Calculations with LDA in SIESTA 5.4.2 were used to determine at which biaxial strain in the (0001) plane the minimum optical phonon frequency of NbN (WC type) came to 511.9 cm⁻¹, within 1.0 cm⁻¹. The calculations were restricted to the settings 0, +0.75, +1.5 and +2.25 %, and no other values were accessible.

At 0 %, the first run gave 540.8 cm⁻¹. At the outermost setting the value was too high. This left the settings on one side only, and of these +0.75 % was taken next. It gave 533.3 cm⁻¹.

A linear estimate from the last two runs put the target at about +2.89 %, so the next run was made at the nearest available setting, +2.25 %. It gave 512.6 cm⁻¹. The result lay within the tolerance of the target, so the search for 511.9 cm⁻¹ was complete after three runs.